### Biaxial strain in the (001) plane required for a chosen volume per atom in Ti5S8 (C2/m)

Using GPAW at the PBEsol level, we searched for the biaxial strain in the (001) plane giving Ti5S8 (C2/m) a volume per atom of 17.0 Å³, within 0.1 Å³. The settings open to us are limited to -1.2, 0, +1.2 and +2.4 %.

The run at +2.4 % comes out at 17.9 Å³.

Because stretching a crystal usually gives it more volume, a result that is too high calls for a move towards +1.2 %. That run gives 17.6 Å³.

From the last two runs, a linear estimate gives roughly −1.2 %. The run at −1.2 %, the closest available, yields 17.0 Å³.

Close enough to 17.0 Å³, so the search is complete.